Searching over the biaxial strain in the (11-20) plane for a wanted mean nearest-neighbour distance of AuSn (NiAs type)

This search concerns AuSn (NiAs type). We want its mean nearest-neighbour distance to come to 2.7561 Å, within 0.0040 Å, by choosing the biaxial strain in the (11-20) plane. Each setting is calculated with PBEsol in CP2K 2026.2. The runs are limited to -4.5, -3, -1.5 and 0 %.

The first run is at 0 %. It gives 2.8341 Å. The result so far is too high. We know that stretching a crystal usually moves its atoms apart. So the next run uses -1.5 %. It gives 2.8056 Å. By a straight line through the last two points, the target lies at about -4.1 %. We run at -4.5 %, the nearest setting. This gives 2.7549 Å. This value is close enough to the target. No further runs are needed.